Using r2SCAN in the unnamed plane-wave code, we searched for the biaxial strain in the (0001) plane at which the Fermi velocity of Ru (hcp) equalled 7.167 ×10⁵ m/s within 0.020 ×10⁵ m/s. The available settings were -3, -2, -1 and 0 %, and no calculations were made between or beyond them.

We began at -3 % and obtained 7.488 ×10⁵ m/s. With the first run at the end of the available range and its result too high, every remaining candidate lay on one side. We took -1 % next and obtained 7.283 ×10⁵ m/s.

Drawing a straight line through the last two results, we estimated the target at about +0.1 %. We ran at 0 %, the nearest available setting, and obtained 7.165 ×10⁵ m/s. This was within the tolerance of the target, and the search ended after three runs.

The runs, in the order in which they were made, were as follows.

\begin{tabular}{lr}
\hline
strain (\%) & mean Fermi velocity (×10⁵ m/s) \\
\hline
-3 & 7.488 \\
-1 & 7.283 \\
0 & 7.165 \\
\hline
\end{tabular}